We look for the pressure that brings the Fermi velocity of GdMgHgPt (F-43m) to 7.53 ×10⁵ m/s. A deviation of 0.01 ×10⁵ m/s is allowed. The method is r2SCAN, in the unnamed plane-wave code. Before these calculations, the structures were relaxed with PBE. Runs are possible only at 0, 1.5, 3 and 4.5 GPa.

At 0 GPa, the first run gives 7.37 ×10⁵ m/s.

The first value was too low, and it came from an end setting. Only one direction is open. The next run uses 1.5 GPa and gives 7.43 ×10⁵ m/s.

A linear estimate from the last two runs gives about 4.0 GPa. The closest setting we can use is 4.5 GPa. The result is 7.53 ×10⁵ m/s.

The value lies within the tolerance, so we stop.